The task is to find out at which biaxial strain in the (110) plane the strain normal to the plane of ZnS (zinc blende) equals 2.6 %, within 0.2 %, using calculations with Stillinger-Weber in LAMMPS 22 Jul 2025. We can only run the calculations at the following settings: -2, -1, +1 and +2 %. Values in between are not available.

We start at -1 % and get 1.2 %.

So far the value is too low. Here some physics helps: a crystal that is stretched in a plane usually gets thinner across it. Following that, we try -2 % and get 2.5 %. This falls within the tolerance, so the search is finished.